We searched for the shear strain between [110] and [001] at which the maximum zone-centre phonon frequency without LO shift of Mn2AlCo (F-43m) equals 345.3 cm⁻¹ to within 1.0 cm⁻¹. All runs used r2SCAN as implemented in the unnamed code. The calculations are limited to 0, +1.5, +3 and +4.5 %.

The starting point was +4.5 %, which gave 360.9 cm⁻¹. The search began at an extreme setting. That run gave a value above the target. All remaining candidates therefore lie on one side. The next run, at +1.5 %, gives 345.0 cm⁻¹.

This lies within the tolerance of the target value. No further runs are needed. An interpolation between the runs places the exact value of 345.3 cm⁻¹ at about +1.56 %.